Picking, from films with (100) faces, a crystal with a chosen ionisation energy

Suppose an ionisation energy of 5.341 eV is required, within 0.200 eV. Which of 12 films with (100) faces provides it? We calculate candidates one at a time, using CP2K 2026.2 with PBE. The band gap of each candidate is known from earlier calculations and is listed in the table below.

```json
[
  {"candidate": "RbO(100)", "crystal structure": "Immm", "film": "12.5 Å", "band gap (eV)": 0.8},
  {"candidate": "HfO2(100)", "crystal structure": "P4_2/mnm", "film": "12.1 Å", "band gap (eV)": 4.0},
  {"candidate": "WO3(100)", "crystal structure": "P4/ncc", "film": "10.7 Å", "band gap (eV)": 1.4},
  {"candidate": "SrCaTi2O6(100)", "crystal structure": "I-42m", "film": "8.2 Å", "band gap (eV)": 2.4},
  {"candidate": "In5As2P3(100)", "crystal structure": "Imm2", "film": "4.3 Å", "band gap (eV)": 1.8},
  {"candidate": "GeO2(100)", "crystal structure": "rutile", "film": "6.6 Å", "band gap (eV)": 2.0},
  {"candidate": "SnPb4S5(100)", "crystal structure": "I4/mmm", "film": "4.2 Å", "band gap (eV)": 1.6},
  {"candidate": "Sr2ZrTiO6(100)", "crystal structure": "I4/m", "film": "8.5 Å", "band gap (eV)": 2.9},
  {"candidate": "ScGaO3(100)", "crystal structure": "C2/m", "film": "6.3 Å", "band gap (eV)": 3.5},
  {"candidate": "CaHfTeO2(100)", "crystal structure": "I4mm", "film": "3.8 Å", "band gap (eV)": 1.7},
  {"candidate": "Sc4InN5(100)", "crystal structure": "I4/m", "film": "14.4 Å", "band gap (eV)": 1.1},
  {"candidate": "Sc3AlIn2N6(100)", "crystal structure": "C2/m", "film": "6.8 Å", "band gap (eV)": 1.4}
]
```

Since earlier results for films with (100) faces show that a larger band gap mostly comes with a higher ionisation energy, the band gap serves as a guide.

1. Starting with SrCaTi2O6(100), the calculation gives an ionisation energy of 6.177 eV.
2. To bring the result down, the search picks a crystal with a smaller band gap: GeO2(100) (2.0 eV). It gives 8.372 eV.
3. The value for GeO2(100) went the wrong way, which shows that band gap alone does not decide the outcome. We go on. To bring the value down, RbO(100) is calculated (band gap 0.8 eV, smaller): 1.869 eV.
4. As the value falls short of the target, the next candidate should have a larger band gap. This is CaHfTeO2(100), at 1.7 eV, which gives 4.403 eV.
5. A straight line through the last two results puts the target at a band gap of about 2.0 eV. Of the remaining candidates, In5As2P3(100) (1.8 eV) comes nearest and gives 5.255 eV.

Here we have found the crystal in question, and no further run is needed.